To locate the biaxial strain in the (0001) plane giving a density of 3.659 g/cm³ (within 0.006 g/cm³) for SiGe (P3m1), a series of GFN1-xTB calculations was run in tblite 0.8.0. The grid of settings comprised -0.8, 0, +0.8 and +1.6 % only.

Starting at 0 %, we obtained 3.620 g/cm³.

The value obtained so far was too low. Since stretching a crystal usually lowers its density, the next run used −0.8 %, which gave 3.661 g/cm³. The result met the target of 3.659 g/cm³ within the tolerance, so no further runs were made.